**Search over the biaxial strain in the (001) plane for a desired density of K4CrCuS4 (I222)**

Which biaxial strain in the (001) plane gives K4CrCuS4 (I222) a density of 2.48 g/cm³, within 0.01 g/cm³? To find out, we ran PET-OMat-S calculations in UPET at several settings. The calculations are restricted to the following settings: -1, 0, +1 and +2 %.

We begin at +2 %, which yields 2.45 g/cm³.
With the value too low, the choice of the next setting follows from the fact that stretching a crystal usually lowers its density. Accordingly, +1 % is tried next, and it yields 2.48 g/cm³.
The search is therefore complete after two runs.